**Which of the crystals that contain nitrogen has the wanted mean nearest-neighbour distance**

The task is to find which of 14 crystals that contain nitrogen has a mean nearest-neighbour distance of 2.1623 Å, within 0.0100 Å. The mean nearest-neighbour distance is calculated for one candidate at a time with PET-OMat-S in UPET. Each candidate's mean atomic mass is known in advance. The values are:

| candidate | mean atomic mass (u) |
|---|---|
| Ca2BeN2 (I4/mmm) | 23.4 |
| Ti3WCN (Imm2) | 58.9 |
| Sc5GaN6 (P-6m2) | 31.5 |
| Ti5CN4 (Immm) | 30.7 |
| Y3Sc4GaN8 (Pm) | 39.3 |
| Al2GaBN4 (Aem2) | 23.8 |
| Al2In3N5 (I-4m2) | 46.8 |
| Fe14CoNiN4 (I4/mmm) | 47.8 |
| AlGaIn2N4 (Aem2) | 47.8 |
| VInAsN (P3m1) | 63.7 |
| Mn6Co2CN (P4/mmm) | 47.4 |
| AlIn2N3 (C2/m) | 49.8 |
| TaMoN2 (Pmm2) | 76.2 |
| Ga6AsP2N3 (P3m1) | 49.8 |

Earlier results for crystals that contain nitrogen show that those with a higher mean atomic mass mostly have a larger mean nearest-neighbour distance. This guides which candidate to try next.

Our first calculation, for Al2GaBN4, gives a mean nearest-neighbour distance of 1.7357 Å. The target lies above this result, so the search continues with TaMoN2, which has a higher mean atomic mass of 76.2 u. It yields 2.2080 Å. Too high, so we choose a lower mean atomic mass. The next candidate is VInAsN (63.7 u), which gives 2.2546 Å. Here the rule of thumb fails: the result for VInAsN lies further from the target. The mean atomic mass is only part of the picture, and the search continues. Since the value is too high, we pick AlIn2N3, whose mean atomic mass is lower at 49.8 u. The calculation gives 2.1574 Å. This crystal therefore meets the target of 2.1623 Å, and the search is complete after four runs.